### The formation energy of crystals of space group F-43m and the search for a target value

This part of the report searches 12 crystals of space group F-43m for one with a formation energy of −0.9899 eV/atom, within 0.0900 eV/atom, and the formation energy of each candidate is calculated in turn with PBE in VASP. The mean nearest-neighbour distance of each candidate is already known from earlier calculations and is listed in the table below.

```
candidate   mean nearest-neighbour distance (Å)
YFeNi4O8                                  1.977
BaSrMgTeO6                                2.154
SrCaTiFeO6                                2.054
Au2PdSn                                   2.886
CsKAgAuCl6                                2.778
CaCu5                                     2.641
TiAlAgRu                                  2.709
TiCo4Mo                                   2.468
MgAl4CdS8                                 2.446
MnCoNiGe                                  2.505
MnCoNiSi                                  2.454
MnCoNiSn                                  2.616
```

The choice of candidates was guided by earlier results for crystals of space group F-43m, which show that those with a larger mean nearest-neighbour distance mostly have a higher formation energy as well.

The first candidate is MnCoNiSn, whose formation energy comes out as −0.1148 eV/atom. This is too high, so the next candidate should have a smaller mean nearest-neighbour distance: MgAl4CdS8, with a mean nearest-neighbour distance of 2.446 Å, which gives −1.0667 eV/atom. This is close enough to the target of −0.9899 eV/atom, so this crystal is the one that was sought, found after two runs.